Task: determine the biaxial strain in the (0001) plane for which the effective electron mass of Lu2YSc3O9 (P3m1) equals 1.37 mₑ to within 0.01 mₑ, using AM05 calculations in SIESTA. The crystal structures had previously been relaxed with r2SCAN. We may carry out runs at -3, -1.5, 0, +1.5 and +3 % and at no intermediate or additional settings.

A first calculation at +1.5 % yields 1.47 mₑ.
The result is too high. To find the direction a second run is needed: at 0 % it gives 1.40 mₑ.
The step was in the correct direction yet fell short, so we move further, to -1.5 %, and obtain 1.33 mₑ.
Neither -1.5 % nor 0 % gives a result within the tolerance, although the target of 1.37 mₑ lies between them and no setting exists in between. The closest result is that of 0 %, namely 1.40 mₑ. A straight line through the two results meets the target at about -0.6 %.